Search over strain along [100] under uniaxial stress for a prescribed Fermi velocity in Sc2ZnPb (P4/mmm)

Target: a Fermi velocity of 2.99 ×10⁵ m/s (tolerance 0.01 ×10⁵ m/s) for Sc2ZnPb (P4/mmm), adjusted through the strain along [100] under uniaxial stress. Method: PBE, Quantum ESPRESSO 7.5. All crystal structures were relaxed beforehand with PBEsol. Within this data set, the setting takes the values 0, +1.5, +3 and +4.5 % only.

A first run was made at 0 %. It gives 3.12 ×10⁵ m/s. A value that is too high at the very end of the range leaves only the settings on one side to be tried, and the search accordingly moved to +1.5 %, where the result was 3.11 ×10⁵ m/s. The value approached the target but did not reach it. The next run, at +4.5 %, yields 2.99 ×10⁵ m/s. This meets the target within the tolerance, so the search terminates.

The following table lists all runs in chronological order.

| strain (%) | mean Fermi velocity (×10⁵ m/s) |
|---|---|
| 0 | 3.12 |
| 1.5 | 3.11 |
| 4.5 | 2.99 |